### Finding the pressure at which TaPtSnS6 (P3m1) has a given volume per atom

The task is to find the pressure at which TaPtSnS6 (P3m1) has a volume per atom of 19.13 Å³. A deviation of 0.06 Å³ is allowed. Each run is a calculation with vdW-DF-cx, done in SIESTA. The runs can be done at 0, 1, 2 and 3 GPa. No other settings are possible.

The first setting is 0 GPa. The value there is 20.08 Å³. The value so far is too high. We know that pressure lowers the volume per atom. So the next setting is 1 GPa, on the side this points to. It gives 19.55 Å³.

A linear estimate from the last two runs gives about 1.8 GPa. The nearest available setting is 2 GPa. There we get 19.15 Å³. The target of 19.13 Å³ is reached within the tolerance. The search ends after three runs.